For Si2N2O (Cmc2_1), the biaxial strain in the (010) plane is changed until the density comes to 3.00 g/cm³, within 0.01 g/cm³. Method: PET-OMAD-S+D3(BJ). Program: UPET 0.3.1. Runs are available only at -3.6, -2.4, -1.2 and 0 %.

Run 1 at 0 % gives 2.83 g/cm³. The value so far is too low. Since stretching a crystal usually lowers its density, the next setting is -2.4 %. It gives 2.95 g/cm³.

A straight line through the last two runs reaches the target at about -3.4 %. The nearest setting available is -3.6 %. It gives 3.00 g/cm³. This is within the tolerance. The search ends.

Runs, in the order made:

```
strain (%)  density (g/cm³)
0                      2.83
-2.4                   2.95
-3.6                   3.00
```